## Si3GeO8 (P2/m): setting the band gap by biaxial strain in the (001) plane

The task is to find the biaxial strain in the (001) plane at which the band gap of Si3GeO8 (P2/m) reaches 3.277 eV, within 0.030 eV. We answer this with WC calculations in FLEUR. Structure relaxation was done beforehand, using PBE. Runs can only be done at the following settings: -1, 0, +1 and +2 %.

The first run, at 0 %, gives 3.473 eV. The value is above the target, but from a single run we cannot tell the direction. A second run at +1 % gives 3.291 eV. That is close enough to 3.277 eV, and the search ends after two runs.